Which biaxial strain in the (100) plane gives Al2InN3 (Cm) a strain normal to the plane of -0.54 %? The tolerance is 0.10 %. Runs with PET-OMat-S+D3(BJ) in UPET settle this. Runs are available only at the following settings: -1.6, -0.8, +0.8 and +1.6 %.

The search starts at -1.6 %. The value there is 1.23 %.

It is known that a crystal that is stretched in a plane usually gets thinner across it. The value reached so far is too high. The next run therefore uses +0.8 %. Its result is -0.61 %. This lies within the tolerance, and the search ends.